The minimum direct gap of WMo3Se8 (P-6m2) depends on the biaxial strain in the (0001) plane. We seek the setting that gives 1.169 eV, within 0.007 eV, using calculations with rev-vdW-DF2 in Quantum ESPRESSO 7.5. The admissible settings for a run are 0, +0.5, +1 and +1.5 %. No other values can be treated.

A first calculation at +1 % gives a value of 1.219 eV. The result lies above the target. To learn in which direction to move, we make a second run at 0 % and obtain 1.309 eV.

A straight line through the last two runs reaches the target at about +1.56 %. The nearest available setting is +1.5 %, which gives 1.172 eV. This agrees with the target within the tolerance, and the search concludes.